Among 16 crystals of space group C2/m, the one with a formation energy of −3.0914 eV/atom, within 0.1000 eV/atom, is sought. The formation energy is calculated with PBE in the unnamed plane-wave code for one candidate at a time. Earlier calculations provide the mean nearest-neighbour distance for each candidate. These values are collected below.

```
candidate	mean nearest-neighbour distance (Å)
Cd2Bi2O7	2.08
Nb2S5	2.30
Al2Cu2Pt	2.57
BaSrPd4Sb4	2.82
LaLuSc2Al4O12	1.93
CoNiPd2O4	1.94
Pb5Se3S2	3.04
BaSrPd4As4	2.72
Rh5Ir	2.70
Sr4NbAlO8	2.12
Fe3Ni4	2.48
BaSrPd4Bi4	2.90
Li2TiCoO4	2.03
La4CoPdO8	2.15
Ca4NbAsS8	2.55
Zr3CN2	2.30
```

In earlier results for crystals of space group C2/m, the formation energy is mostly higher when the mean nearest-neighbour distance is larger. The selection of candidates is based on this.

The search starts with Li2TiCoO4, which gives −2.1038 eV/atom. The last result exceeds the target. A candidate with a smaller mean nearest-neighbour distance is therefore calculated: LaLuSc2Al4O12 (1.93 Å), which yields −3.1489 eV/atom. The target is thereby met within the tolerance, and this crystal is taken as the one looked for.